Maximum zone-centre phonon frequency without LO shift screening of crystals of space group Cmmm against a target value

Using UPET with PET-OMat-S, the maximum zone-centre phonon frequency without LO shift is calculated for candidates from 12 crystals of space group Cmmm, one at a time, until one reaches 301.7 cm⁻¹ within 8.0 cm⁻¹.

The mean nearest-neighbour distance of each candidate is known from earlier calculations and is listed below.

```
candidate	mean nearest-neighbour distance (Å)
LaAl2Co	2.6463
MgSc2V2Cd	2.8080
Ni3PdSi8	2.3670
NbMoS4	2.4053
NbAl2Ru3	2.6321
AlCo2Mo	2.5557
TiTa2NbO8	2.0268
CaCd2S3	2.6132
GdGa2Cu	2.6060
NiCu9Pt2	2.5503
Zr2InCoNi	2.6610
Y2MgNiAg	2.8149
```

Among crystals of space group Cmmm, a larger mean nearest-neighbour distance has mostly gone with a lower maximum zone-centre phonon frequency without LO shift in earlier results. This trend is used to choose which candidate to try. The first candidate is NbMoS4, whose maximum zone-centre phonon frequency without LO shift comes out at 441.2 cm⁻¹. With the value above the target, a candidate with a larger mean nearest-neighbour distance is needed, and Zr2InCoNi (2.6610 Å) gives 238.0 cm⁻¹. Linear estimate from the last two results: mean nearest-neighbour distance about 2.5808 Å. Closest remaining candidate: AlCo2Mo, at 2.5557 Å. Result: 350.4 cm⁻¹. Drawing a straight line through the two latest results gives a mean nearest-neighbour distance of about 2.6013 Å. GdGa2Cu, with 2.6060 Å, is the nearest of those remaining and gives 245.7 cm⁻¹. On the basis of the search rule and the values obtained, the required mean nearest-neighbour distance lies between 2.5557 Å and 2.6060 Å. None of the candidates not yet calculated has a mean nearest-neighbour distance in this interval, and the search therefore stops here. The nearest value obtained was 350.4 cm⁻¹, for AlCo2Mo.